### On finding a specified effective hole mass among crystals that contain aluminium

The target is an effective hole mass of 0.22 mₑ, with a tolerance of 0.02 mₑ, and the candidates are 10 crystals that contain aluminium. Their effective hole mass is calculated individually with TASK in GPAW 26.7.0. All calculations use structures relaxed beforehand with r2SCAN. The following table lists the candidates together with their minimum direct gap, taken from earlier calculations.

| candidate | minimum direct gap (eV) |
|---|---|
| AlP (wurtzite) | 3.809 |
| AlN (wurtzite) | 5.873 |
| AlAuSe2 (I-42d) | 1.306 |
| SrAl2Bi2 (P6_3/mmc) | 0.490 |
| Al2SbAs (Pmn2_1) | 1.807 |
| Al2GaInSb4 (P-4m2) | 1.334 |
| SrAl2P2 (P6_3/mmc) | 2.337 |
| NbAlSi2O8 (I-4m2) | 4.356 |
| Al4GaP4N (Imm2) | 1.430 |
| AlSbAs2 (P3m1) | 0.575 |

In earlier results for crystals that contain aluminium, the minimum direct gap and the effective hole mass mostly rise together, a larger minimum direct gap corresponding to a larger effective hole mass. This trend directs the search.

1. The first candidate is NbAlSi2O8, whose effective hole mass comes out as 2.05 mₑ.
2. Being above the target, the result points to a crystal with a smaller minimum direct gap. For AlSbAs2, with 0.575 eV, the calculation gives 0.26 mₑ.
3. A straight line through the last two results places the target at a minimum direct gap of about 0.491 eV. Of the remaining candidates, SrAl2Bi2 comes nearest (0.490 eV), and it gives 0.13 mₑ.

The three runs made did not yield the wanted crystal. Its minimum direct gap is expected to lie between 0.490 eV and 0.575 eV, an estimate based on the results so far and on the rule that directed the search. Every untried candidate lies outside this interval. The closest value obtained was 0.26 mₑ, for AlSbAs2.